### Biaxial strain in the (001) plane as a control parameter for the in-plane stress of SiGe4Sn3 (Cm)

For SiGe4Sn3 (Cm), the biaxial strain in the (001) plane is sought at which the in-plane stress comes to 0.485 GPa, with a tolerance of 0.090 GPa. Each run is a PBE calculation in VASP. Calculations are available only at -1, -0.5, +0.5 and +1 %.

Beginning at +1 %, the calculation returns 0.909 GPa. So far the value is too high. It is known that more stretching needs more tensile stress. The next run accordingly used -0.5 % and obtained -0.495 GPa. A straight line through the last two runs reaches the target at about +0.55 %. The nearest available setting is +0.5 %, which gives 0.465 GPa. The value falls within the tolerance, which ends the search after three runs.

Every run mentioned above appears in the following table, ordered as the runs were carried out.

```
strain (%)  in-plane stress (GPa)
1                           0.909
-0.5                       -0.495
0.5                         0.465
```